Density of InFeO3 (R32) as a function of strain along [0001] under uniaxial stress

The aim was to find the strain along [0001] under uniaxial stress that brings the density of InFeO3 (R32) to 6.134 g/cm³, within 0.007 g/cm³. I calculated it with PBE in VASP. The answer has to come from runs at -1.5, 0, +1.5 and +3 %, as I cannot run at any other setting.

My first run was at +3 %, and the result is 6.093 g/cm³. The current value is too low. From physics, stretching a crystal usually lowers its density. The next setting is therefore 0 %, and there the value is 6.179 g/cm³. A straight line through the last two runs reaches the target at about +1.6 %. The nearest setting available is +1.5 %, which gives 6.136 g/cm³. That result lies close enough to the target of 6.134 g/cm³, and the search stops after three runs.